Finding the strain along [001] under uniaxial stress that gives TiO2 (Pbcn) the wanted band gap

For TiO2 (Pbcn), we search for the strain along [001] under uniaxial stress that gives a band gap of 2.68 eV within 0.01 eV, calculating each setting with LDA in GPAW. Keep in mind that calculations are available only at -1, -0.5, 0, +0.5 and +1 %, so the answer has to be one of these settings.

Starting at 0 %, we find 2.66 eV.

The value is below the target. With only one point we cannot yet tell the direction, so we try −0.5 %, which gives 2.68 eV.

This meets the target of 2.68 eV within the tolerance, so no further runs are needed.